This search looks among 14 crystals that contain calcium for one whose maximum zone-centre phonon frequency without LO shift is 342 cm⁻¹ within 20 cm⁻¹, calculating candidates one by one with SevenNet-l3i5 in SevenNet 0.13.0.

The candidates and their bulk moduli, known from earlier calculations, are listed below.

| candidate | bulk modulus (GPa) |
|---|---|
| CaSc2TiO6 (R3) | 155 |
| Na3CaLaSe4 (P-43m) | 37 |
| CaZrO3 (P4mm) | 91 |
| Ca2MgTeO6 (Fm-3m) | 128 |
| Ca2TiMoO6 (Fm-3m) | 174 |
| CaAl2Ga2 (C2/m) | 55 |
| CaHf2SnO6 (P4/mmm) | 166 |
| Ca2TiTeO6 (C2/m) | 147 |
| Ca3Al2GaSb (Imm2) | 39 |
| Ca6GeSnO2 (P4/mmm) | 59 |
| CaCuSe2 (P4/mmm) | 48 |
| CaCuH3 (cubic perovskite) | 61 |
| SrCaCu2S4 (P4/mmm) | 63 |
| SrCa3O4 (R-3m) | 96 |

Among crystals that contain calcium, a higher bulk modulus has mostly gone with a higher maximum zone-centre phonon frequency without LO shift in earlier results, which helped direct the search.

We begin with Ca2TiMoO6, which gives 814 cm⁻¹. Since the result lies above the target, we turn to a crystal with a lower bulk modulus, namely CaZrO3 (91 GPa), which yields 603 cm⁻¹. With the result too high, the search moves to Ca3Al2GaSb, whose bulk modulus of 39 GPa is lower, and obtains 347 cm⁻¹. Since this result lies within the tolerance, the crystal is the one sought, and no further candidates were needed.